### Screening of crystals that contain chlorine for a target maximum zone-centre phonon frequency without LO shift

The task was to find which of 14 crystals that contain chlorine has a maximum zone-centre phonon frequency without LO shift of 1693 cm⁻¹, within 10 cm⁻¹. The maximum zone-centre phonon frequency without LO shift was calculated for one candidate at a time with PET-MAD-S 1.6 in UPET 0.3.1. Known values of the mean atomic mass for the candidates are tabulated below.

\begin{tabular}{lrr}
\hline
candidate & structure & mean atomic mass (u) \\
\hline
Na4BN2Cl & P4/mmm & 20.78 \\
K6CdCl8 & Fm-3m & 42.04 \\
Cs2Rb2BrCl3 & P4mm & 77.88 \\
Cu4BrCl3 & P3m1 & 55.05 \\
CsRbGe2Cl6 & Pm & 57.63 \\
CsRbInAuCl6 & F-43m & 74.29 \\
In2BrCl & P4/mmm & 86.25 \\
Cs2AgAsCl6 & Fm-3m & 66.13 \\
Tl2BrCl & P4mm & 131.03 \\
BaICl & half-Heusler & 99.89 \\
Tl3Br2Cl & P-6m2 & 134.73 \\
LiAgCl3 & R3c & 44.23 \\
LaCl3 & P6\_3/m & 61.31 \\
RbClF2 & R-3m & 39.73 \\
\hline
\end{tabular}

Earlier results for crystals that contain chlorine showed that those with a higher mean atomic mass mostly had a lower maximum zone-centre phonon frequency without LO shift. This trend was used to choose the next candidate.

The first candidate was CsRbInAuCl6, with a maximum zone-centre phonon frequency without LO shift of 281 cm⁻¹. With the result too low, the search moved to a lower mean atomic mass: Na4BN2Cl (20.78 u), which gave 1696 cm⁻¹. This crystal fulfilled the target, 1693 cm⁻¹, and the search ended after two runs.